Finding the pressure that gives LaTiNO2 (Pmma) a chosen minimum direct gap

The aim is to find the pressure at which LaTiNO2 (Pmma) has a minimum direct gap of 0.614 eV, within 0.005 eV. The runs use LDA in CP2K 2026.2. The calculations used structures relaxed beforehand with r2SCAN. Runs can be made at 0, 5, 10 and 15 GPa only.

The first run is made at 0 GPa. The result is 0.658 eV. A result that is too high at an extreme setting leaves settings on one side only. The search therefore continued with 10 GPa. This run gave 0.579 eV. A linear estimate from the last two runs puts the target near 5.6 GPa. The closest setting is 5 GPa, which gives 0.612 eV. The result lies within the tolerance. No further runs were needed.